For ScAlGa4N6 (Cm), find the strain along [001] under uniaxial stress that gives a mean nearest-neighbour distance of 1.9483 Å, to within 0.0006 Å. You compute each setting with PBE in the unnamed code. You can run the calculation only at -3.6, -2.4, -1.2 and 0 %.

A first calculation at 0 % gives 1.9565 Å.

So far the result is too high. We know that stretching a crystal usually moves its atoms apart. This tells us which side to search, and the next run uses -1.2 %, which gives 1.9523 Å.

The last two runs, joined by a straight line, suggest about -2.3 %. The closest available choice is -2.4 %, and it yields 1.9485 Å.

This lies within the tolerance, so the search stops.